The mean nearest-neighbour distance of BaSrO2 (P4/mmm) as a function of pressure

To pin down the pressure at which BaSrO2 (P4/mmm) had a mean nearest-neighbour distance of 2.57 Å, within 0.01 Å, a series of PBEsol runs was made in Quantum ESPRESSO 7.5. Only a fixed set of settings was available for the simulations: 0, 3, 6 and 12 GPa.

At 0 GPa, the starting point, the result was 2.67 Å. With the current value too high, the search drew on a basic fact: pressure usually brings the atoms closer together. Following it, the next run was made at 3 GPa and gave 2.64 Å. A linear estimate from the last two runs put the target near 10.0 GPa, so the run was made at 12 GPa, the closest setting available. It gave 2.57 Å. This result fell within the tolerance, so no further runs were needed. In all, the search took three runs.

All of these runs are collected in the following table, in the order they were carried out.

| pressure (GPa) | mean nearest-neighbour distance (Å) |
|---|---|
| 0 | 2.67 |
| 3 | 2.64 |
| 12 | 2.57 |